This search goes through 13 crystals that contain zinc to find a volume per atom of 19.15 Å³ within 0.50 Å³. The calculations use r2SCAN+D4 in the unnamed code, one candidate at a time.

Below, each candidate is listed with its known mean atomic mass.

| candidate | mean atomic mass (u) |
|---|---|
| SrZnCdAs2 (P3m1) | 83.05 |
| ZnO2 (Pa-3) | 32.46 |
| ZnSb2 (Pa-3) | 102.97 |
| ZnS (R3m) | 48.72 |
| SrZn2O3 (Immm) | 44.40 |
| Zn2SeS (I-42d) | 60.45 |
| ZnHgSe2 (Pna2_1) | 105.98 |
| ZnS (wurtzite) | 48.72 |
| ZnCd2S3 (Imm2) | 64.40 |
| Zn5CdSe6 (P3m1) | 76.09 |
| ZnSe (P6_3mc) | 72.18 |
| ZnF2 (P4_2/mnm) | 34.46 |
| Zn5SeS4 (R3m) | 53.41 |

Earlier results for crystals that contain zinc show that those with a higher mean atomic mass mostly have a larger volume per atom. This guides the choice among the candidates.

The first calculation, for ZnO2, gives 9.56 Å³. This result is too low, so the next candidate should have a higher mean atomic mass. It is Zn5CdSe6, with a mean atomic mass of 76.09 u, and gives 23.43 Å³. A straight line through the last two results puts the target at a mean atomic mass of about 62.63 u. Of the remaining candidates, ZnCd2S3 comes nearest, with 64.40 u. It gives 23.01 Å³. This result is too high, so the next candidate should have a lower mean atomic mass. It is ZnS (R3m), with a mean atomic mass of 48.72 u, and gives 19.36 Å³. The result agrees with the target of 19.15 Å³ within the tolerance. This crystal is the one looked for.